The volume per atom of ZrTiO4 (Cmmm) is to be brought to 11.74 Å³, within 0.02 Å³, by choice of the biaxial strain in the (100) plane. Runs at several settings are calculated with rigid-ion Morse in LAMMPS 22 Jul 2025. Runs may be carried out at -1.6, -0.8, 0, +0.8 and +1.6 %, and at no other settings.

At -0.8 %, a value of 11.49 Å³ is found in the first run. It is known that stretching a crystal usually gives it more volume. With the current value too low, the search was therefore moved to +0.8 %, which gave 11.74 Å³. With this, the target of 11.74 Å³ is met within the tolerance, and the search is ended.